Problem: which of 9 crystals that contain iridium has a formation energy of -0.3259 eV/atom, within 0.0300 eV/atom? The formation energy is calculated with PBEsol in Quantum ESPRESSO 7.5, one candidate at a time.

For all candidates, the mean atomic mass is given below:

```
candidate,structure,mean atomic mass (u)
NiPtIrRu,Pmmm,136.77
NiIrSi4,R-3m,60.54
Ta2Co5Ir,Amm2,106.10
Nb2Co3Ir3,P-4m2,117.41
RhIrW2,Pmma,165.70
Ba2SrIrO6,Fm-3m,65.05
Ti2Al5CoCuIr,Pm,54.53
Sc4CoIr7,C2/m,132.02
CoIr2Ru,Cm,136.11
```

Among crystals that contain iridium, a higher mean atomic mass has mostly gone with a higher formation energy in earlier results, so the search uses this as a guide. The search begins with NiPtIrRu, which gives 0.1004 eV/atom. Too high. Next is Ta2Co5Ir, chosen for its lower mean atomic mass of 106.10 u, and it gives -0.3050 eV/atom. This is the crystal that was looked for, so the search ends here.